To find the pressure that brings the lattice parameter a of KLaHf2O6 (Amm2) to 8.1618 Å (within 0.0040 Å), I ran a series of PBEsol calculations with VASP 6.6.1. Only the following settings are available for the runs: 0, 2.5, 5 and 7.5 GPa.

A first calculation at 0 GPa comes out at 8.2211 Å.

At this point the result is too high. The physics helps here: pressure usually shortens the lattice parameters. So 5 GPa is the sensible next step, and it returns 8.1599 Å.

That is within the tolerance, so the search stops here.

Interpolated between the runs, the setting for exactly 8.1618 Å is about 4.84 GPa.